Which biaxial strain in its plane gives VSbC2 (single layer) a film height of 3.36 Å, within 0.01 Å? We answer this with PBEsol calculations in Quantum ESPRESSO. Here the calculation accepts only a few settings, namely -1.2, 0, +1.2 and +2.4 %.

At 0 %, our first run yields 3.40 Å.

Too high. With only one run we lack a direction, so we calculate at +1.2 % and find 3.35 Å.

This result meets the target within the tolerance, and the search ends.